At what strain along [111] under uniaxial stress does CrRh3 (Cu3Au type) have a volume per atom of 13.713 Å³, to within 0.020 Å³? I find out with calculations in VASP, using r2SCAN. The available settings are limited to 0, +1.2, +2.4 and +3.6 %. No other settings can be run.

The first run, at 0 %, gives 13.612 Å³. With the value too low at this point, I use the fact that stretching a crystal usually gives it more volume. Accordingly I run +2.4 % next, which gives 13.830 Å³. A linear estimate from the last two runs puts the target near +1.1 %. I run at +1.2 %, the closest available setting, and get 13.719 Å³. With this value inside the tolerance, the search is complete after three runs.